Goal: an ionisation energy of 5.0 eV (tolerance 0.2 eV) among 13 films with (111) faces. Method: PBE in CP2K, one candidate per run. The table below gives the band gap of each candidate, taken from earlier calculations.

<table>
<tr><th>candidate</th><th>crystal structure</th><th>film</th><th>band gap (eV)</th></tr>
<tr><td>Ge(111)</td><td>diamond</td><td>9.9 Å, H-capped</td><td>0.3</td></tr>
<tr><td>CdF2(111)</td><td>fluorite</td><td>9.5 Å</td><td>3.1</td></tr>
<tr><td>Cd3H2F4(111)</td><td>–</td><td>10 Å, H at the surface</td><td>2.3</td></tr>
<tr><td>Si(111)</td><td>diamond</td><td>6.3 Å, H-capped</td><td>1.6</td></tr>
<tr><td>BaF2(111)</td><td>fluorite</td><td>10.8 Å</td><td>6.1</td></tr>
<tr><td>Cs2SnI6(111)</td><td>Fm-3m</td><td>20.9 Å</td><td>0.3</td></tr>
<tr><td>CaF2(111)</td><td>fluorite</td><td>18.8 Å</td><td>6.8</td></tr>
<tr><td>Cs2TeCl6(111)</td><td>Fm-3m</td><td>6.2 Å</td><td>2.7</td></tr>
<tr><td>CaClF(111)</td><td>–</td><td>8 Å, F at the surface</td><td>4.6</td></tr>
<tr><td>Ca2OsH6(111)</td><td>Fm-3m</td><td>12.4 Å</td><td>2.7</td></tr>
<tr><td>Cu2O(111)</td><td>Pn-3m</td><td>9.9 Å</td><td>0.5</td></tr>
<tr><td>K2PdCl6(111)</td><td>Fm-3m</td><td>11.5 Å</td><td>1.3</td></tr>
<tr><td>K2PtBr6(111)</td><td>Fm-3m</td><td>17.3 Å</td><td>1.3</td></tr>
</table>

Earlier results for films with (111) faces show that those with a larger band gap mostly have a higher ionisation energy. I use this to guide the choice. I began with CdF2(111), whose ionisation energy I calculated as 8.3 eV. Since the value exceeds the target, I took Ge(111), whose band gap is smaller at 0.3 eV. The result was 4.0 eV. To bring the value up, I picked Cd3H2F4(111), with a larger band gap (2.3 eV), and got 5.6 eV. From a straight line through the last two results, the target lies at a band gap of about 1.6 eV. The run for Si(111), the nearest remaining candidate at 1.6 eV, gave 4.9 eV. This is the crystal the search was meant to find, and no further candidates need checking.